For 9 crystals of space group R-3m that contain antimony, the mean nearest-neighbour distance is calculated successively with PBE in Quantum ESPRESSO 7.5 until one is found with a value of 2.96 Å, within 0.03 Å. For all candidates, the mean atomic mass is available beforehand and appears in the table that follows.

| candidate | mean atomic mass (u) |
|---|---|
| In2SbP | 95.6 |
| Al2SbP | 51.7 |
| Sn4Bi3SbO14 | 65.8 |
| K5AuSb2 | 79.5 |
| LiSbF4 | 34.1 |
| CuSbF4 | 43.5 |
| Ga2SbP | 73.0 |
| NaLiSb2F12 | 31.3 |
| GeSb2Te4 | 118.1 |

In crystals of space group R-3m that contain antimony, a higher mean atomic mass has usually been associated with a larger mean nearest-neighbour distance. This observation, limited to crystals of space group R-3m that contain antimony, guides the order in which candidates are examined.

The search begins with Sn4Bi3SbO14, for which the calculation gives 2.15 Å. The value lies below the target. The next candidate is therefore GeSb2Te4, with a higher mean atomic mass of 118.1 u, and its calculation yields 3.02 Å. This result is too high, so a crystal with a lower mean atomic mass is taken next: In2SbP, whose mean atomic mass is 95.6 u. It gives 2.85 Å. The search ended without a match. The results obtained and the rule that guided the search indicate that the sought crystal would have a mean atomic mass between 95.6 u and 118.1 u, yet none of the remaining candidates falls within that range. The closest result was that of GeSb2Te4, at 3.02 Å.